Target: a density of 7.07 g/cm³ for CrSb2 (Pnn2), within 0.03 g/cm³. Variable: biaxial strain in the (010) plane. Method: PET-OMat-S in UPET. The calculations can be done at -3, -1.5, 0, +1.5 and +3 % and at no other setting.

At 0 %, the first run gives 6.89 g/cm³. Because stretching a crystal usually lowers its density and the current value is too low, the next setting to try is -1.5 %. This yields 7.08 g/cm³.

The target was 7.07 g/cm³. This result is within the tolerance, so the search ends. Exactly 7.07 g/cm³ lies at roughly -1.42 %, by interpolation between the runs.